The aim of this part was to find the strain along [001] under uniaxial stress at which the mean nearest-neighbour distance of Sc2AlN3 (Immm) reached 2.1396 Å, within 0.0008 Å. To answer this, calculations were run with PBE in VASP 6.6.1. The only settings at which runs could be carried out were -0.5, 0, +0.5 and +1 %.

The search began at 0 %, with a result of 2.1413 Å.

At this point the value was too high. From physics, stretching a crystal usually moves its atoms apart. Following this, -0.5 % was run next and gave 2.1371 Å.

The results for -0.5 % and 0 %, two neighbouring settings, bracketed 2.1396 Å, but neither was close enough. The search therefore ended without a match. 0 % was the closest, giving 2.1413 Å, and a straight line between the two points crossed the target near -0.20 %.